### Finding the share of In replaced by Zr that gives InN (rock salt) a chosen longitudinal speed of sound

The question is this. At which share of In replaced by Zr does the longitudinal speed of sound of InN (rock salt) reach 6.37 km/s, within 0.06 km/s? We answer it with calculations using PET-MAD-S 1.6 in UPET 0.3.1. The choice is restricted. Runs are possible at 0, 25, 50, 75 and 100 %, and not at values in between.

A first calculation at 0 % gives 6.22 km/s. The opening run, at one extreme of the settings, fell short of the target. Because of this, only settings on one side are left. We try 25 % next and obtain 6.38 km/s. The result lies within the tolerance, so no further runs are needed. The runs can also be interpolated. This gives about 23.4 % as the setting for exactly 6.37 km/s.